Here the strain along [010] under uniaxial stress is varied until the band gap of Zn6TeSe3S2 (Cm) lies within 0.010 eV of 0.768 eV. Every run uses PBEsol and the program VASP. The settings at which a run can be made are -3.6, -2.4, -1.2 and 0 %, and none besides.

The opening run is made at 0 %, and it returns 1.063 eV.

The opening run, at an extreme setting, gave too high a value. That leaves settings on a single side. Next is −1.2 %, with a result of 0.980 eV.

The straight line through the last pair of points crosses the target at about −4.3 %, so the next run is at −3.6 %, the nearest setting. It yields 0.769 eV.

This lies within the tolerance, so we are finished after three runs.

For reference, the following table gathers every run made in this exercise, in the order performed.

| strain (%) | band gap (eV) |
|---|---|
| 0 | 1.063 |
| −1.2 | 0.980 |
| −3.6 | 0.769 |